The task is to find the shear strain between [001] and [110] that brings the minimum direct gap of ZnCd3S4 (P-43m) to 1.26 eV within 0.01 eV. I use PBEsol in SIESTA for each run. Runs are only possible at 0, +1.5, +3 and +4.5 %.

A first run at 0 % yields 1.38 eV. Starting from the extreme setting gave a value that is too high, so I move inward to +1.5 %. The result is 1.34 eV. A straight line through the last two runs reaches the target at about +4.5 %. The nearest available setting is +4.5 %, which gives 1.26 eV. That is close enough to the target of 1.26 eV, and I stop.